The aim is to find, among 13 crystals of space group R3m, a crystal whose minimum optical phonon frequency is 45.8 cm⁻¹ to within 3.0 cm⁻¹. The minimum optical phonon frequency was computed with PBE in the unnamed plane-wave code, one candidate at a time. For each candidate, the bulk modulus is already known from earlier calculations, as listed below.

```
candidate      bulk modulus (GPa)
TiZnCS                       62.3
Zr4SeS7                      38.9
ZnAlTlO4                    148.4
Hf4SeS7                      41.9
Al2Ga3AsP4                   76.0
Ti4SeS7                      43.5
Ga2In3N5                    135.0
YSc3InN5                    180.9
ZnBe3Se3S                    73.8
Cd2TeSe                      39.0
Al4In4Sb3AsP4                55.4
Zn3Cd2Te3Se2                 42.9
MgBe3Te2S2                   61.2
```

The choice is guided by earlier results for crystals of space group R3m: those with a higher bulk modulus mostly also have a higher minimum optical phonon frequency.

A first calculation for Zn3Cd2Te3Se2 gives 25.5 cm⁻¹. The value lies below the target. A crystal with a higher bulk modulus is therefore next: Al2Ga3AsP4, whose bulk modulus is 76.0 GPa. It gives 50.1 cm⁻¹. A linear estimate from the last two results places the target near a bulk modulus of 70.2 GPa. The closest remaining candidate is ZnBe3Se3S, at 73.8 GPa, which gives 108.5 cm⁻¹. With ZnBe3Se3S, the result went the wrong way, which means the bulk modulus is not all that counts. We nevertheless continue the search. Since the result is too high, we moved to a lower bulk modulus and calculated Ti4SeS7 (43.5 GPa), obtaining 38.4 cm⁻¹. The result falls short of the target, which points to a crystal with a higher bulk modulus. For MgBe3Te2S2, with 61.2 GPa, the value is 56.5 cm⁻¹. A straight line through the last two results puts the target at a bulk modulus of about 50.7 GPa. Of the candidates left, Al4In4Sb3AsP4 comes nearest (55.4 GPa), and it gives 46.7 cm⁻¹. This crystal therefore meets the requirement, and no further candidates need to be calculated.